The share of O replaced by S at which WMoO4 (single layer) reaches a given lattice parameter a

The question here is what share of O replaced by S brings the lattice parameter a of WMoO4 (single layer) to 2.9829 Å, within 0.0200 Å. Runs with PBEsol in Quantum ESPRESSO are used to find it. The settings covered by the runs are 0, 25, 50, 75 and 100 %. No other settings can be checked with this data.

The first setting tried is 0 %, and the result is 2.8035 Å. The search started at one end of the available settings. That first value is too low, so the remaining candidates all lie on one side, and 50 % comes next. Its result is 2.9698 Å. This meets the target of 2.9829 Å within the tolerance. The search took two runs in total.